For 14 crystals that contain selenium, the effective hole mass is calculated with LDA in CP2K 2026.2, candidate by candidate, until one reaches 0.47 mₑ within 0.02 mₑ. For each candidate, the minimum direct gap is already known from earlier calculations:

```
candidate,structure,minimum direct gap (eV)
ScSbTe2Se,R3m,0.9
Cd4Te2SeS,P-42m,0.4
Zn3Cd3SeS5,Cm,1.1
GaInSe2,P-6m2,0.4
CdSe,zinc blende,0.4
AlGaIn4Se3S3,Cm,1.4
Mg5ZnSeS5,P2,2.7
MgCdSe2,P-4m2,1.3
HgPb3Se4,R3m,0.7
Sc2TeSeS,R3m,1.2
Al2SeS,P-6m2,2.3
Zr3TiSe2O6,Pm,1.0
Ga4Se3S,Cm,0.9
Zn4CdSe5,I-4m2,1.0
```

Earlier results for crystals that contain selenium show that those with a larger minimum direct gap mostly have a larger effective hole mass. The search uses this to choose the next candidate.

Calculation of CdSe comes first and gives 0.10 mₑ.

To raise the result, the search moves to a larger minimum direct gap, choosing Al2SeS (2.3 eV). Its result is 0.47 mₑ.

The value meets the target 0.47 mₑ within the tolerance, so this crystal is the result of the search.